A crystal with a formation energy of -0.5192 eV/atom, within a tolerance of 0.0200 eV/atom, is sought among 9 crystals of space group P-62m that contain phosphorus. Calculations are performed one crystal at a time, with SevenNet-l3i5 in SevenNet.

Values of mean nearest-neighbour distance from earlier calculations are given for all candidates in the following table.

<table>
<tr><th>candidate</th><th>mean nearest-neighbour distance (Å)</th></tr>
<tr><td>ZrFeP</td><td>2.4807</td></tr>
<tr><td>ZrNiP</td><td>2.4676</td></tr>
<tr><td>ZrZnP</td><td>2.6115</td></tr>
<tr><td>ZrCuP</td><td>2.5211</td></tr>
<tr><td>CuRhP</td><td>2.2948</td></tr>
<tr><td>Fe2P</td><td>2.2673</td></tr>
<tr><td>Hf3P2S3</td><td>2.5470</td></tr>
<tr><td>RbK2Ti3P3Br6</td><td>2.6698</td></tr>
<tr><td>Ni2P</td><td>2.2493</td></tr>
</table>

Earlier results for crystals of space group P-62m that contain phosphorus show that those with a larger mean nearest-neighbour distance mostly have a lower formation energy. This is used to guide the choice of candidates.

1. A first calculation for ZrCuP gave a formation energy of -0.8458 eV/atom.
2. To bring the value up, the next pick had a smaller mean nearest-neighbour distance. It was Fe2P, whose mean nearest-neighbour distance was 2.2673 Å, and the result was -0.5296 eV/atom.

The result lies within the tolerance, and the crystal is taken as the one that was looked for.